The aim is to find the strain along [110] under uniaxial stress at which Ba2ScNbO6 (P4/mmm) has a volume per atom of 14.590 Å³, within 0.005 Å³. Each run is a SevenNet-0 calculation in SevenNet. Runs are possible at -0.5, 0, +0.5 and +1 % only.

The search begins at −0.5 %, which gives 14.524 Å³. The current value is too low. Since stretching a crystal usually gives it more volume, the next run uses 0 %, which gives 14.557 Å³. A linear estimate from the last two runs puts the target near +0.50 %. The next run is at +0.5 %, the closest setting available, and gives 14.591 Å³. That meets the target of 14.590 Å³. Search complete.